The question is at which pressure the lattice parameter b of NiCu3 (Cmmm) reaches 4.1619 Å, within 0.0020 Å. Calculations with EAM in LAMMPS are used to answer it. Calculations are available only at 0, 1.5, 3, 4.5 and 6 GPa.

Starting at 0 GPa, the calculation returns 4.1701 Å. So far the value is too high. The relevant fact is that pressure usually shortens the lattice parameters. Accordingly, 1.5 GPa is tried next. Its result is 4.1611 Å. This lies within the tolerance of the target, and the search ends.